We have 8 films with (11-20) faces and want one whose surface energy is 0.564 J/m², give or take 0.070 J/m². The surface energy is calculated with UPET 0.3.1 at the PET-OMAD-S level, one crystal at a time. Earlier calculations give the mean nearest-neighbour distance for every candidate, as shown here.

\begin{tabular}{lrrr}
\hline
candidate & crystal structure & film & mean nearest-neighbour distance (Å) \\
\hline
YScInN3(11-20) & P3m1 & 8.4 Å & 2.1823 \\
SiSnC2(11-20) & P3m1 & 5.0 Å & 1.8950 \\
ZnAlSbTe(11-20) & R3m & 6.5 Å & 2.6115 \\
LaSeF(11-20) & P6\_3/mmc & 6.3 Å & 2.5050 \\
AlCdAsSe(11-20) & R3m & 8.2 Å & 2.4605 \\
VN(11-20) & WC type & 4.1 Å & 1.9251 \\
ScAlN2(11-20) & P3m1 & 6.7 Å & 1.8875 \\
MgScGaO4(11-20) & R3m & 5.0 Å & 1.9318 \\
\hline
\end{tabular}

Among films with (11-20) faces, a larger mean nearest-neighbour distance has mostly gone with a lower surface energy in earlier results, and this helps us decide what to try next.

We begin with YScInN3(11-20), which gives a surface energy of 2.148 J/m². Too high. Following the rule of thumb, we move to a larger mean nearest-neighbour distance and try ZnAlSbTe(11-20) (2.6115 Å), which gives 0.481 J/m². Fitting a straight line to the last two results, we expect the target near a mean nearest-neighbour distance of 2.5901 Å. We try LaSeF(11-20), the nearest remaining candidate at 2.5050 Å, and get 0.547 J/m². This is within the tolerance, so this crystal is the one we were looking for.